The task is to identify which of 9 crystals of three elements has a longitudinal speed of sound within 0.1 km/s of 3.6 km/s, calculating the longitudinal speed of sound with PBEsol in GPAW 26.7.0 for one candidate at a time. Values of mean nearest-neighbour distance from earlier calculations are available for all candidates and are shown in the following table.

| candidate | structure | mean nearest-neighbour distance (Å) |
|---|---|---|
| In4SbAs3 | P-43m | 2.6649 |
| HfPtSi | half-Heusler | 2.6191 |
| Pb6SeS5 | C2/m | 2.9425 |
| Al4SbAs3 | P-43m | 2.4989 |
| YSc3Cu4 | Im-3m | 2.8305 |
| WTeO6 | P4/mmm | 1.8882 |
| LaLuO3 | P-3m1 | 2.3018 |
| ScAlSb2 | P4/mmm | 2.8542 |
| MnGaCo2 | Heusler | 2.4489 |

Earlier results for crystals of three elements show that those with a larger mean nearest-neighbour distance mostly have a lower longitudinal speed of sound. This guides the choice of candidates.

The first candidate is ScAlSb2, with a longitudinal speed of sound of 4.3 km/s.

Since the value is above the target, the next candidate has a larger mean nearest-neighbour distance: Pb6SeS5 at 2.9425 Å, giving 3.6 km/s.

This crystal fits the requirement within the tolerance, which completes the search after two runs.